**Target density for SiBPN4 (R3): search over biaxial strain in the (10-10) plane**

Goal: a density of 2.385 g/cm³ for SiBPN4 (R3), within 0.009 g/cm³, by varying the biaxial strain in the (10-10) plane. All runs use PET-MAD-S 1.6+D3(BJ) in UPET 0.3.1. Calculations can be run at 0, +1.5, +3 and +4.5 % and at no other settings.

Run 1 at 0 %: 2.563 g/cm³.

With the value too high, the search moves toward +3 % because stretching a crystal usually lowers its density. That run gives 2.446 g/cm³.

Drawing a straight line through the last two runs puts the target at about +4.6 %. The run at +4.5 %, nearest to it, gives 2.388 g/cm³.

This meets the target 2.385 g/cm³ within the tolerance. The search ends here, after three runs.